The problem is to find the pressure at which the band gap of InP (zinc blende) reaches 1.75 eV, within 0.03 eV. Calculations with HSE06@PBE in GPAW are used to answer it. It should be mentioned that the crystal structures had been relaxed with PBEsol before these values were calculated. Calculations are available only at the following settings: 0, 2, 4 and 6 GPa.

The calculation at 0 GPa, our starting point, gives 1.35 eV.

The first run was placed at one end of the range of settings, and its result came out too low. Only settings on one side are left to try, so the search moves to 2 GPa, which gives 1.52 eV.

A straight line through the last two runs reaches the target at about 4.7 GPa. The nearest available setting is 4 GPa, which gives 1.68 eV.

We have moved the right way but have not yet gone far enough. A run at 6 GPa gives 1.81 eV.

Between the neighbouring settings 4 GPa and 6 GPa the result passes through the target value 1.75 eV, but neither setting brings it within the tolerance. The best available choice is 6 GPa, which gives 1.81 eV. A linear estimate between the two results places the target near 5.1 GPa.